Pressure as a control on the lattice parameter a of GaCu3N (Pm-3m)

Using PBE in the unnamed code, we look for the pressure that brings the lattice parameter a of GaCu3N (Pm-3m) to 3.8885 Å, allowing a tolerance of 0.0050 Å. No settings other than 0, 2.5, 5, 7.5 and 10 GPa were considered in the runs.

We begin at 0 GPa, where the calculation yields 3.9853 Å.

The current value is too high, and the physics offers a clear guide here: pressure usually shortens the lattice parameters. Following this, the search turns to 2.5 GPa, where the value is 3.9587 Å.

A straight line through the last two runs reaches the target at about 9.1 GPa. The nearest available setting is 10 GPa, which gives 3.8919 Å.

This meets the target of 3.8885 Å within the tolerance, which concludes the search after three runs.

Taken together, the runs described above are shown in the table that follows, in the order they were completed.

| pressure (GPa) | a (Å) |
|---|---|
| 0 | 3.9853 |
| 2.5 | 3.9587 |
| 10 | 3.8919 |